This section searches 14 crystals of space group C2/m for a density of 5.24 g/cm³, with a tolerance of 0.50 g/cm³. We compute the density of one candidate after another with PET-OMAD-S in UPET 0.3.1.

The table below gives the known mean atomic mass of each candidate.

| candidate | mean atomic mass (u) |
|---|---|
| Na | 23 |
| TiMo5N6 | 51 |
| Co3NiSi8 | 38 |
| Ga2InCu3O6 | 45 |
| Sc6As2S | 50 |
| SiSn3O8 | 43 |
| Zr2HfN3 | 67 |
| V2CdO6 | 34 |
| W6C5 | 106 |
| Na6ZnSn2 | 49 |
| TaNO | 70 |
| W6Mo | 171 |
| Na4AlAgSn2 | 58 |
| SiGe7 | 67 |

Earlier results for crystals of space group C2/m show that those with a higher mean atomic mass mostly have a higher density. This guides the choice of candidates.

We begin with W6Mo, which gives 18.17 g/cm³. Too high a value calls for a lower mean atomic mass. With 70 u, TaNO fits, and its calculation yields 8.72 g/cm³. A straight line through the last two results puts the target at a mean atomic mass of about 33 u. Among the remaining candidates, V2CdO6 comes nearest (34 u), and it gives 4.03 g/cm³. The last two results, joined by a straight line, point to a mean atomic mass of about 43 u. Of the candidates left, SiSn3O8 (43 u) comes closest, and its calculation returns 6.46 g/cm³. A linear estimate from the last two results places the target near a mean atomic mass of 38 u. We take Co3NiSi8, the closest of those left at 38 u, and obtain 5.07 g/cm³. With this crystal the search reaches its goal. It takes five runs in all.